At which biaxial strain in the (0001) plane does the band gap of GeC (P3m1) reach 1.53 eV within 0.02 eV? Determined by calculations with PBEsol+D3 in SIESTA 5.4.2. The structures used had been relaxed with r2SCAN. Of all settings, only -4.5, -3, -1.5 and 0 % can be used for runs.

First run at 0 % gives 1.83 eV. The first run used the extreme setting, and its value was too high, so only settings on one side remain. Next is -1.5 %, giving 1.77 eV. Moving further the same way, to -3 %, gives 1.68 eV. A straight line through the last two runs reaches the target at about -5.5 %. The nearest available setting, -4.5 %, gives 1.53 eV. The search is complete after four runs, as this result lies within tolerance.